## Adjusting the lattice parameter a of ZnCu2GeS4 (I-42m) by share of S replaced by Cl

We want to find the share of S replaced by Cl at which the lattice parameter a of ZnCu2GeS4 (I-42m) comes to 5.3255 Å, to within 0.0020 Å, and use MACE-MPA-0+D3(BJ) calculations in MACE 0.3.16 for this purpose. Runs exist for 0, 3.12, 5 and 12.5 % and for no other settings, so the question has to be answered on this grid.

At 0 %, the starting point, the result is 5.2916 Å. Since the first run, made at the end of the range, gave a value that was too low, every setting that could raise it lies on the same side. We take 3.12 % next and find 5.3006 Å. From a straight line through the two latest points, the target should lie near 11.8 %. The closest setting available, 12.5 %, yields 5.3244 Å. Since this lies within the tolerance, no further runs are needed. In total the search took three runs.